This section seeks the share of Si replaced by Sn that brings the Young's modulus of SiC (zinc blende) to 313.0 GPa within 10.0 GPa, using a series of LDA calculations in VASP. The set of settings at which calculations were possible is limited to 0, 25, 50, 75 and 100 %.

Calculated at 25 %, the value is 365.3 GPa. This value is too high. Since a single run does not indicate in which direction to proceed, a second calculation is made at 0 %, which yields 449.5 GPa. On a linear estimate from the last two points, the target should be reached at roughly 41 %. At 50 %, the nearest setting available, the calculation gives 307.8 GPa. The target is thus reached within the tolerance, and the search ends here.

The complete sequence of runs is given in the table that follows, beginning with the earliest.

```
share replaced (%)  Young's modulus (GPa)
25                                  365.3
0                                   449.5
50                                  307.8
```